Which biaxial strain in the (001) plane brings the volume per atom of Li3Bi (Fm-3m) to a set value?

You vary the biaxial strain in the (001) plane for Li3Bi (Fm-3m) until its volume per atom comes to 18.96 Å³ within 0.03 Å³. The calculations run in GPAW 26.7.0 with PBEsol. Only the settings -1.2, 0, +1.2 and +2.4 % are available for runs.

You start at 0 % and obtain 18.56 Å³. So far the result is too low. We know that stretching a crystal usually gives it more volume. This tells us which side to search, and the next run uses +2.4 %, which gives 18.95 Å³. This lies within the tolerance, so the search stops.